### Searching among crystals that contain titanium for a crystal with a chosen formation energy

Which of 9 crystals that contain titanium has a formation energy of -3.20 eV/atom, to within 0.09 eV/atom? The formation energy is calculated for one candidate after another with PBEsol in VASP. Listed here is mean nearest-neighbour distance for the candidates, as found in earlier calculations.

```
candidate       structure  mean nearest-neighbour distance (Å)
TiW3CN3              P3m1                                 2.15
BaLiTiNbO6          F-43m                                 2.13
TiCoAs       half-Heusler                                 2.40
HfTiNi6             P-6m2                                 2.48
TiRuO4               Cmmm                                 1.95
Ti4Al3Si4Ge            C2                                 2.58
Hf2TiVO8               Cm                                 1.89
TiSe2O6            P2_1/c                                 1.74
KTiPCl                R3m                                 2.67
```

The choice of candidates draws on earlier results for crystals that contain titanium, in which those with a larger mean nearest-neighbour distance mostly show a higher formation energy. Starting with Ti4Al3Si4Ge, the calculation gives -0.48 eV/atom. Since the result is above the target, Hf2TiVO8 is chosen next for its smaller mean nearest-neighbour distance of 1.89 Å. Its result is -3.16 eV/atom. That matches -3.20 eV/atom closely enough, so the search stops after two runs.